Our question is at what shear strain between [001] and [100] the minimum direct gap of Ba3Se2S (Immm) reaches 4.262 eV, allowing a tolerance of 0.006 eV. To answer it, we run calculations with GLLB-SC in GPAW 26.7.0. It is important to know that the atomic positions and cell shapes came from an earlier relaxation with HSE06. Only 0, +1.5, +3 and +4.5 % are available as settings for the runs, and any answer must be chosen from among them.

Our first calculation, at 0 %, yields 4.280 eV. Since the first run sat at the edge of the available settings and its value was too high, all remaining candidates lie on one side. Of these, +3 % comes next, and it gives 4.220 eV. From a linear estimate based on the latest two runs, the target should be reached at about +0.9 %. We choose +1.5 % as the nearest setting and obtain 4.265 eV. The result lies within the tolerance, which means the search is finished. Reaching 4.262 eV took three runs.